We look for the biaxial strain in the (001) plane that brings the minimum direct gap of Ba2SnO4 (I4/mmm) to 3.051 eV, allowing a deviation of 0.009 eV. Each run uses PBE in GPAW 26.7.0. Keep in mind that the crystal can be computed at -3.6, -2.4, -1.2 and 0 % only.

We start at 0 %. The result is 2.863 eV.
Next comes -2.4 %, which gives 2.988 eV. It is chosen because the first run, made at the extreme setting, gave a value that was too low, so only settings on the opposite side are left to try.
A straight line through the last two runs reaches the target at about -3.6 %. The nearest available setting is -3.6 %, which gives 3.049 eV.
That result is close enough to 3.051 eV, and the search stops after three runs.